Among 8 crystals of space group Pmmn, we seek one with a density of 2.0 g/cm³ within 0.2 g/cm³. The density is calculated for one candidate at a time with PBEsol in VASP.

For every candidate, the mean atomic mass is available beforehand and is summarized in the table.

| candidate | mean atomic mass (u) |
|---|---|
| TiIN | 62.9 |
| CuTe | 95.6 |
| HF | 10.0 |
| RuB2 | 40.9 |
| TiNCl | 32.4 |
| TiNF | 27.0 |
| NiSi | 43.4 |
| TiClO | 33.1 |

The choice of the next candidate is informed by earlier results for crystals of space group Pmmn, in which the density tends to be higher where the mean atomic mass is higher.

The search starts with TiNCl, which gives 3.1 g/cm³. With the result too high, TiNF is selected for its lower mean atomic mass (27.0 u). Its calculated value is 2.9 g/cm³. This result is too high, so a crystal with a lower mean atomic mass is chosen next: HF, with a mean atomic mass of 10.0 u. It gives 2.0 g/cm³. This identifies the crystal sought, and no further candidates need to be examined.